## Searching among crystals that contain hafnium for a target bulk modulus

Goal: find which of 8 crystals that contain hafnium has a bulk modulus of 196 GPa, within 3 GPa. We calculate the bulk modulus one candidate at a time with MACE-MPA-0 in MACE.

Earlier calculations give the volume per atom for all candidates, collected in this table.

```
candidate	volume per atom (Å³)
Hf2NbWO8 (P1)	11.709
Hf5Si4N (R-3m)	17.257
Zr2HfTaN4 (P4mm)	11.779
HfVIrWO8 (Pmmm)	11.836
Zr3HfRu2N6 (P-3m1)	11.722
Ba3ZrHf2O9 (P-3m1)	15.051
HfNi2Si (Pmma)	13.578
Ba4HfNb3O12 (Im-3m)	14.496
```

For crystals that contain hafnium, past results show volume per atom and bulk modulus mostly moving in opposite directions: a larger volume per atom, a lower bulk modulus. That steers the search. We started with Ba4HfNb3O12. Its bulk modulus comes out at 152 GPa. Below target. Next is Zr2HfTaN4, with a smaller volume per atom (11.779 Å³). Result: 280 GPa. Drawing a straight line through the two latest points suggests a volume per atom near 13.562 Å³. So next is HfNi2Si (13.578 Å³): 174 GPa. Too low, so we chose HfVIrWO8, with a smaller volume per atom of 11.836 Å³. It gives 195 GPa. HfVIrWO8 does it, with 195 GPa. That is four runs in total.